# Screening crystals that contain selenium for a target band gap

The aim is to find which of 10 crystals that contain selenium has a band gap of 2.9 eV, within 0.1 eV. The band gap is calculated for one candidate at a time with HSE06@PBE in GPAW. Geometries come from a prior relaxation with LDA.

Known values of mean atomic mass for all candidates are listed here.

| candidate | structure | mean atomic mass (u) |
|---|---|---|
| MgZnCd4Se5S | Pm | 81 |
| GeSe2 | Fdd2 | 77 |
| Zn3SeS2 | Cc | 57 |
| Zn8Cd2TeSe4S5 | Pm | 68 |
| Mg3ZnTeSe3 | P1 | 63 |
| Zn4CdTe3Se2 | Cm | 91 |
| CdPbSe2 | R3m | 119 |
| Pb3TeSe2 | C2/m | 151 |
| Cd4Te3Se | P-43m | 114 |
| Mg4TeSe3 | Cm | 58 |

The candidates are crystals that contain selenium. For such crystals that contain selenium, earlier results link a higher mean atomic mass with a smaller band gap in most cases. The choice relies on this link.

1. The first candidate is MgZnCd4Se5S, with a band gap of 1.9 eV.
2. To bring the value up, Zn3SeS2 is calculated next, with a lower mean atomic mass of 57 u. It yields 3.1 eV.
3. Fitting a straight line to the last two points gives a target mean atomic mass near 61 u. Mg3ZnTeSe3, with 63 u, is the nearest candidate left and gives 2.7 eV.
4. Joining the two most recent results by a straight line indicates a mean atomic mass of about 60 u. Among those left, Mg4TeSe3 (58 u) lies nearest and gives 2.9 eV.

With this result the target of 2.9 eV is met, and the search stops after four runs.